The task is to find, among 11 crystals of space group P3m1, one with a Young's modulus of 81.1 GPa, within 10.0 GPa. Candidates are calculated one by one with r2SCAN in the unnamed plane-wave code.

From earlier calculations, the volume per atom is known for every candidate. It is listed below.

| candidate | volume per atom (Å³) |
|---|---|
| TiNbSi | 17.35 |
| Si7Ge5 | 21.16 |
| Si5SnC6 | 11.23 |
| MgZn3O4 | 11.81 |
| K2GeSnSb2 | 34.53 |
| Ta3MoC2 | 13.46 |
| HfNbSi | 19.05 |
| GaIn2As3 | 26.59 |
| GaIn2As2P | 25.67 |
| HfSiC2 | 13.10 |
| ZrNbSi | 19.49 |

For crystals of space group P3m1, a larger volume per atom mostly goes with a lower Young's modulus. We use this to pick the next candidate.

The first candidate is TiNbSi. Its Young's modulus comes out at 95.0 GPa.

The result is above the target. So the next pick is HfNbSi, with a larger volume per atom of 19.05 Å³. It gives 129.7 GPa.

The result for HfNbSi moved away from the target. This goes against the rule of thumb. So the volume per atom is not all that counts. The search goes on. Since the result is too high, the next candidate has a larger volume per atom. This is Si7Ge5, with 21.16 Å³. Its result: 153.7 GPa.

For Si7Ge5 the value went the wrong way. The rule of thumb failed here. The volume per atom is not the only factor. The search continues. Since the result is too high, the next candidate has a larger volume per atom. This is GaIn2As2P, with 25.67 Å³. Its result: 86.8 GPa.

This crystal matches the target 81.1 GPa. The search stops after four runs.